We look for a crystal with a change in volume per atom of 1.296 %, within 0.100 %, among 11 bismuth-doped crystals. Each candidate is calculated separately with PBEsol, using the unnamed plane-wave code. Previous calculations supply the distance to the site's neighbours of all candidates, as shown in the table below.

| candidate | crystal structure | defect | mean distance to neighbours (Å) |
|---|---|---|---|
| Hg4TeS3 | P-43m | Bi-doped, cell of 32 atoms | 2.7607 |
| MnCd3Te4 | Pmm2 | Bi-doped, cell of 32 atoms | 2.8011 |
| ZrO2 | rutile | Bi-doped, cell of 24 atoms | 2.2160 |
| Si | Ia-3 | Bi-doped, cell of 64 atoms | 2.6987 |
| Pb4TeSe3 | Cmmm | Bi-doped, cell of 32 atoms | 3.1378 |
| SnTe | rock salt | Bi-doped, cell of 32 atoms | 3.1070 |
| Pb5TeSeS3 | R3m | Bi-doped, cell of 40 atoms | 2.8659 |
| Sn4TeSe2S5 | Cm | Bi-doped, cell of 24 atoms | 2.9333 |
| Pb7Se2S5 | P-1 | Bi-doped, cell of 28 atoms | 2.8866 |
| Ti3NbCN3 | R3m | Bi-doped, cell of 32 atoms | 2.2974 |
| HfTaCN | Cm | Bi-doped, cell of 24 atoms | 2.4219 |

Earlier results for bismuth-doped crystals show that those with a larger distance to the site's neighbours mostly have a smaller change in volume per atom. This trend guides the choice of the next candidate.

For Bi-doped Pb5TeSeS3, the first candidate, the result is -0.074 %.

The value is below the target. The next candidate therefore has a smaller distance to the site's neighbours: Bi-doped Hg4TeS3, at 2.7607 Å, gives 0.545 %.

A straight line through the last two results puts the target at a distance to the site's neighbours of about 2.6331 Å. Of the crystals left, Bi-doped Si comes nearest (2.6987 Å), and it gives 1.009 %.

As the result falls short of the target, we turn to a crystal with a smaller distance to the site's neighbours, namely Bi-doped HfTaCN (2.4219 Å), which yields 3.292 %.

The closest that any computed crystal came was 1.009 %, for Bi-doped Si. The earlier results and the search rule suggest that a crystal meeting the target of 1.296 % would have a distance to the site's neighbours between 2.4219 Å and 2.6987 Å. As no untried candidate lies between these two values, the search ends at this point with no crystal found.